### Finding the pressure that gives ZrSnSe4 (P-4m2) a chosen lattice parameter c

Runs with PBE in VASP are used to find the pressure that brings the lattice parameter c of ZrSnSe4 (P-4m2) to 7.135 Å, within 0.010 Å. The choice is limited to 0, 1, 2, 3 and 4 GPa, since runs are possible only there.

The search starts at 2 GPa, which gives 7.068 Å. 0 GPa comes next and gives 7.208 Å. It was chosen because the value so far is too low and pressure usually shortens the lattice parameters.

A straight line through the last two runs reaches the target at about 1.0 GPa. The nearest available setting, 1 GPa, gives 7.133 Å. The result is within the tolerance, and no further run is needed.

Below, each run appears in the order in which it was made.

```
pressure (GPa)  c (Å)
2               7.068
0               7.208
1               7.133
```